We look for the biaxial strain in the (001) plane at which Si2GeC (P-4m2) has a density of 4.08 g/cm³. A result within 0.01 g/cm³ of this counts as a match. All runs use LDA in VASP. We cannot choose any setting we like here. The only ones we can run are -2, -1, 0, +1 and +2 %.

To start, we run the calculation at 0 %. It gives 3.98 g/cm³.

The value so far is too low. We know that stretching a crystal usually lowers its density, so the next setting should lie on the side this points to. We try -1 %, which gives 4.03 g/cm³.

A straight line through the last two runs reaches the target at about -2.0 %. The nearest setting available is -2 %, and it gives 4.08 g/cm³.

Because this is within the tolerance, the search is finished after three runs.